This search runs through 10 crystals that contain sodium one at a time, calculating the Young's modulus with PET-MAD-S 1.6 in UPET 0.3.1, until one gives 262.90 GPa within 9.00 GPa.

Previous calculations provide the following mean nearest-neighbour distance for the candidates.

| candidate | mean nearest-neighbour distance (Å) |
|---|---|
| NaBCl4 (Cmcm) | 2.038 |
| Na3ClF2 (C2/c) | 2.323 |
| Na4LiH5 (I4/mmm) | 2.226 |
| NaZnP (P6_3mc) | 2.500 |
| Na2TiMoO6 (P4/mmm) | 2.024 |
| NaAg4I5 (C2/m) | 3.073 |
| NaLiSi4N6 (Cm) | 1.793 |
| K2Na3I5 (I4/mmm) | 3.217 |
| Na3Li3Sb2 (P3m1) | 2.921 |
| Na3YF6 (P2_1/c) | 2.190 |

Earlier results for crystals that contain sodium show that those with a larger mean nearest-neighbour distance mostly have a lower Young's modulus. This guides the choice of candidates. The search starts with Na3ClF2, which gives 35.39 GPa. Since the value is below the target, the search moves to a smaller mean nearest-neighbour distance. NaLiSi4N6, at 1.793 Å, yields 296.36 GPa. Fitting a straight line to the last two points places the target near a mean nearest-neighbour distance of 1.861 Å. Na2TiMoO6, with 2.024 Å, is nearest among those left and yields 257.49 GPa. With this result inside the tolerance, the crystal is identified and the search is complete after three runs.